The aim was to identify, among 10 films with (100) faces, a crystal whose surface energy is 1.22 J/m² to within 0.03 J/m², with each candidate calculated in turn by MACE-MPA-0+D3(BJ) in MACE 0.3.16.

Earlier calculations provide the mean nearest-neighbour distance for every candidate, as summarized below.

| candidate | crystal structure | film | mean nearest-neighbour distance (Å) |
|---|---|---|---|
| SnO2(100) | P4_2/mnm | 7.2 Å | 2.0458 |
| K2HgO2(100) | I4/mmm | 3.9 Å | 2.2112 |
| Mg2CdSeS2(100) | Cmc2_1 | 6.2 Å | 2.4313 |
| Ga2SbP(100) | Pmn2_1 | 4.1 Å | 2.3979 |
| BaSrZr2O6(100) | I-42m | 8.8 Å | 2.1610 |
| MgTaNbO6(100) | P4_2nm | 9.5 Å | 1.9345 |
| Ti2O3(100) | Pnma | 7.8 Å | 1.9947 |
| Al4InSb4P(100) | I-4 | 19.2 Å | 2.5470 |
| P3N5(100) | Imm2 | 5.2 Å | 1.5596 |
| NaGeNO(100) | Pca2_1 | 11.2 Å | 1.8874 |

Among films with (100) faces, a larger mean nearest-neighbour distance has mostly gone with a lower surface energy in earlier results, and the choice of candidates is guided by this.

For the first candidate, Ti2O3(100), the calculation gives 1.16 J/m².

The value lies below the target, and the next candidate, MgTaNbO6(100), has a smaller mean nearest-neighbour distance of 1.9345 Å. It yields 1.24 J/m².

As this value agrees with 1.22 J/m² within the tolerance, this is the crystal sought, and the search ends here.